# Which pressure gives CaZn2Sb2 (P-3m1) the wanted density

To find the pressure at which the density of CaZn2Sb2 (P-3m1) is 5.62 g/cm³, within 0.03 g/cm³, I ran a series of calculations with r2SCAN in GPAW. Bear in mind that the calculations can be set up at 0, 1.5, 3 and 6 GPa and at no other settings.

To begin with I tried 0 GPa, which gave 5.41 g/cm³. The value so far was too low, and since pressure raises the density, the next setting had to lie on the side that corrects this. I chose 1.5 GPa, which gave 5.56 g/cm³.

The change was in the right direction, only too small, so I moved further to 3 GPa. That gave 5.71 g/cm³. No setting reached the target in the end. 1.5 GPa and 3 GPa are neighbours among the available settings, and 5.62 g/cm³ lies between their results, yet neither result falls within the tolerance. The closer of the two is 1.5 GPa, with 5.56 g/cm³, and a straight line between them reaches the target at about 2.1 GPa.

All of the runs described so far are listed below, from first to last.

```
pressure (GPa)  density (g/cm³)
0                          5.41
1.5                        5.56
3                          5.71
```